This section describes a search among 8 crystals that contain palladium for a mean nearest-neighbour distance of 2.65 Å, within a tolerance of 0.01 Å. Each candidate was calculated in turn with PBE as implemented in VASP 6.6.1. The table below lists the mean atomic mass of each candidate, which is already known.

\begin{tabular}{lrr}
\hline
candidate & structure & mean atomic mass (u) \\
\hline
CePdBi & half-Heusler & 151.84 \\
Cu3Pd5 & I4/mmm & 90.34 \\
MgPd3 & I4/mmm & 85.89 \\
MnFe2Ni7Pd2 & Pmm2 & 65.86 \\
AlPd & P2\_13 & 66.70 \\
ZrPd2PtGe2 & P2/m & 107.40 \\
Fe2Co3Pd3 & Pmmm & 75.97 \\
Fe2Ni3Pd2Pt & Pmm2 & 86.96 \\
\hline
\end{tabular}

Among crystals that contain palladium, a higher mean atomic mass mostly goes with a larger mean nearest-neighbour distance, according to earlier results. This guides which candidate to try next. The first candidate is MnFe2Ni7Pd2, whose mean nearest-neighbour distance comes out as 2.53 Å. The result falls short of the target, which points to a crystal with a higher mean atomic mass. For Fe2Ni3Pd2Pt, with 86.96 u, the value is 2.55 Å. Since the result is too low, we moved to a higher mean atomic mass and calculated ZrPd2PtGe2 (107.40 u), obtaining 2.64 Å. This crystal is the one we were looking for, and the search ends here.